Here is how I searched 13 crystals of the WC type for a density of 7.40 g/cm³, within 0.40 g/cm³. The runs used MS2 in GPAW 26.7.0, one candidate at a time. For guidance I used the mean atomic mass, which is known for all of them:

| candidate | mean atomic mass (u) |
|---|---|
| TiV | 49.40 |
| AgAu | 152.42 |
| GaP | 50.35 |
| AgPd | 107.15 |
| NbS | 62.48 |
| TaP | 105.96 |
| AgPt | 151.48 |
| WS | 107.95 |
| ScN | 29.48 |
| TaN | 97.48 |
| InN | 64.41 |
| TaAs | 127.94 |
| TaS | 106.50 |

For crystals of the WC type, earlier results show a clear trend. A higher mean atomic mass usually means a higher density. So I picked candidates with that in mind.

The first candidate was TaN. Its density came out at 15.17 g/cm³. The result was above the target. So I went to a lower mean atomic mass and chose ScN (29.48 u). That gave 4.20 g/cm³. A linear estimate from the last two results points to a mean atomic mass near 49.32 u. The closest remaining candidate is TiV (49.40 u). The result was 5.35 g/cm³. That falls short. A crystal with a higher mean atomic mass should help, so I ran InN, whose mean atomic mass is 64.41 u. It gave 8.26 g/cm³. A straight line through the two latest results hits the target at a mean atomic mass of about 59.97 u. The best match left is NbS, at 62.48 u, and it gave 6.70 g/cm³. I stopped the search after five runs. We were aiming at 7.40 g/cm³, and the crystal did not turn up. From the results and the search rule, its mean atomic mass should be between 62.48 u and 64.41 u. There is no untried candidate in that range. The nearest result was for NbS, at 6.70 g/cm³.